Using PBEsol in the unnamed code, we search for the biaxial strain in the (010) plane at which the Fermi velocity of TaNbCN (Pmm2) equals 3.75 ×10⁵ m/s to within 0.01 ×10⁵ m/s. We should keep in mind that runs are possible only at -1.2, 0, +1.2 and +2.4 %.

We begin at 0 %, where the calculation yields 3.84 ×10⁵ m/s. That lies above the target. With only one run we do not yet know which way to move, so we add a run at +2.4 %, which yields 3.65 ×10⁵ m/s. A linear estimate from the last two runs places the target near +1.1 %. The nearest setting we can use is +1.2 %, and there the calculation gives 3.75 ×10⁵ m/s. This meets the target of 3.75 ×10⁵ m/s within the tolerance, which brings the search to an end.